The aim of this part of the work was to locate the biaxial strain in the (001) plane for which the in-plane stress of CoNi2IrSi4 (Pm) equals 3.33 GPa within a tolerance of 0.80 GPa. The calculations were carried out with MACE-MPA-0 in MACE 0.3.16. Since runs are possible only at -3, -1.5, +1.5 and +3 %, the answer is restricted to these values.

The first calculation, at +3 %, gives 7.11 GPa. It is known that more stretching needs more tensile stress. As the current result was too high, this pointed to +1.5 % as the next setting, and the run there gave 3.82 GPa. This value lies within the tolerance, so the search was complete after two runs.